To find at which biaxial strain in the (111) plane the longitudinal speed of sound of BN (zinc blende) comes to 16.290 km/s, within 0.020 km/s, we ran calculations with PBEsol in Quantum ESPRESSO 7.5. The available settings are limited to -1, -0.5, 0, +0.5 and +1 %, and no runs are possible between or beyond them.

At 0 %, the first calculation gives 16.059 km/s. The value is below the target. With only one run it is not yet clear which direction raises it, so the next run is at −1 %, which gives 16.289 km/s. This is within the tolerance, so the search ends here after two runs.